Which biaxial strain in the (0001) plane gives MgZnSeS (P3m1) a band gap of 1.587 eV, within 0.005 eV? This is found by calculation, with PBE in GPAW with local orbitals. Calculations are limited to -1.5, 0, +1.5 and +3 %.

A first run is made at 0 %. It gives 1.610 eV.

The value is above the target. With only one run the direction is unclear, so +1.5 % is tried next, giving 1.587 eV.

That meets the target of 1.587 eV within the tolerance, so no further runs are needed.